**Finding a wanted minimum direct gap within crystals of three elements**

The target was a minimum direct gap of 5.219 eV, within 0.200 eV, among 13 crystals of three elements. Calculations used HSE06 in VASP, one candidate at a time. The crystal structures had been relaxed with r2SCAN before these calculations. Known values of the mean atomic mass for the candidates were as follows.

| candidate | mean atomic mass (u) |
|---|---|
| ZnSnSb2 (I-42d) | 106.9 |
| HfSnO4 (Cmmm) | 60.2 |
| HgCdSe2 (P3m1) | 117.7 |
| Ga4AsP3 (P-43m) | 55.8 |
| LaCrO3 (R-3c) | 47.8 |
| Al3GaFe2 (C2) | 43.7 |
| LaTaO4 (Cmc2_1) | 64.0 |
| Al5GaN6 (P31m) | 24.1 |
| Y2HfO5 (Cmcm) | 54.5 |
| Zr3HfS8 (Cmmm) | 59.1 |
| SrZrO3 (cubic perovskite) | 45.4 |
| TaNbN2 (Cm) | 75.5 |
| Ba2AuN (R3m) | 121.4 |

Among crystals of three elements, a higher mean atomic mass had mostly gone with a smaller minimum direct gap in earlier results. The search used this as a guide, within crystals of three elements only.

1. The first candidate was Zr3HfS8, with a calculated minimum direct gap of 0.450 eV.
2. Since the value fell short of the target, Al5GaN6 was chosen for its lower mean atomic mass of 24.1 u. Its result was 5.191 eV.

The match was found here, after two runs.